Which of 10 crystals with the hcp structure has a Debye temperature of 382 K, within 20 K? We calculate the Debye temperature for one candidate at a time. Each run uses r2SCAN in the unnamed code. The volume per atom of each candidate was calculated earlier. The next table gives these values.

| candidate | volume per atom (Å³) |
|---|---|
| Re | 14.70 |
| Be | 7.91 |
| Ru | 13.49 |
| Na | 37.73 |
| Ag | 17.30 |
| Li | 20.96 |
| Ti | 17.30 |
| Lu | 29.01 |
| Al | 16.03 |
| Mg | 22.55 |

We know something about crystals with the hcp structure from earlier results. When their volume per atom rises, their Debye temperature mostly falls. So a candidate with a larger volume per atom likely has a lower Debye temperature.

We begin with Lu, which gives 187 K.

Too low. We move to a smaller volume per atom and choose Li (20.96 Å³). The result is 380 K.

The value agrees with 382 K within the tolerance. So this crystal is the one we wanted.